**Target band gap: a search among crystals that contain hafnium**

Target: a band gap of 3.74 eV, within 0.20 eV, among 15 crystals that contain hafnium. Candidates are calculated sequentially with r2SCAN in GPAW 26.7.0. Structural relaxation was carried out separately, using PBEsol, before the properties were calculated. The mean atomic mass of each candidate is already known and is listed below.

```
candidate	structure	mean atomic mass (u)
Zr2HfTiO8	I-42m	45
HfVN2	P-6m2	64
HfW3C2	P6_3/mmc	126
Ca2HfSnO6	Amm2	47
Ba2SrHf3O9	Cmmm	69
ZrHf2WC4	C2/m	85
HfTiPb2O6	R3m	74
Ba2HfO4	I4/mmm	74
HfAlPd2	Heusler	105
HfCoSi	half-Heusler	89
HfTiSi2	P2_1/m	71
Lu2Hf2O7	Fd-3m	74
BaHf2PbO6	Pmm2	80
ZrHfO4	Cmmm	56
HfZn2SnO6	P2_1/c	52
```

For crystals that contain hafnium, earlier calculations indicate that a smaller band gap mostly accompanies a higher mean atomic mass. The candidates are ranked accordingly. First, HfVN2 is calculated, giving 0.00 eV. Since the value is too low, Zr2HfTiO8 is tried next because of its lower mean atomic mass of 45 u. Its result is 3.88 eV. This is the crystal the search was looking for, so it ends here.